**Target density of states near the Fermi level of BaZrTe6 (Amm2) via control of biaxial strain in the (001) plane**

This search determines the biaxial strain in the (001) plane that brings the density of states near the Fermi level of BaZrTe6 (Amm2) to 0.313 states/eV per atom, within 0.009 states/eV per atom. Calculations use PBE+D3(BJ) and are performed in the unnamed code. Runs are available only at the following settings: -3, -1.5, 0, +1.5 and +3 %.

Starting at 0 %, the result is 0.388 states/eV per atom. Result too high. To establish the direction, the next run is at +1.5 %: 0.434 states/eV per atom. Assuming a linear dependence between the last two runs gives -2.4 %. The closest setting available, -3 %, yields 0.310 states/eV per atom. This is within the tolerance, and the search ends.